## Searching crystals of space group P4/mmm that contain gold for a chosen longitudinal speed of sound

This entry searches 11 crystals of space group P4/mmm that contain gold for a longitudinal speed of sound of 3.713 km/s. A deviation of 0.030 km/s is accepted. Each candidate is calculated in turn with PBEsol in the unnamed code. The volume per atom of every candidate is known from earlier calculations. It is listed below.

| candidate | volume per atom (Å³) |
|---|---|
| InCu2Au | 15.04 |
| AuPdSn4 | 23.50 |
| InNi2Au | 14.15 |
| AgAu | 16.78 |
| Cs2AuPBr6 | 30.42 |
| VAu3 | 16.12 |
| La2CuAu | 24.33 |
| AuPd | 15.72 |
| InCuAu2 | 16.59 |
| InNiAu2 | 16.09 |
| Cs2AuPCl6 | 26.52 |

Among crystals of space group P4/mmm that contain gold, a larger volume per atom mostly goes with a lower longitudinal speed of sound. This rule comes from earlier results. It is used to pick the next candidate. The calculation for AuPdSn4 comes first. Its longitudinal speed of sound is 3.255 km/s. A result that is too low calls for a smaller volume per atom. The candidate AgAu has 16.78 Å³. It yields 3.585 km/s. The last two results, joined by a straight line, suggest a volume per atom of about 14.17 Å³. Among those left, InNi2Au (14.15 Å³) is closest, and it gives 4.547 km/s. The linear estimate from the last two results is a volume per atom of roughly 16.43 Å³. InCuAu2, with 16.59 Å³, is the closest of those left, and its result is 3.478 km/s. If the last two results are joined by a straight line, the target corresponds to a volume per atom of roughly 16.05 Å³. Among those not yet calculated, InNiAu2 (16.09 Å³) is nearest, and the result is 3.701 km/s. This crystal is the one that was looked for.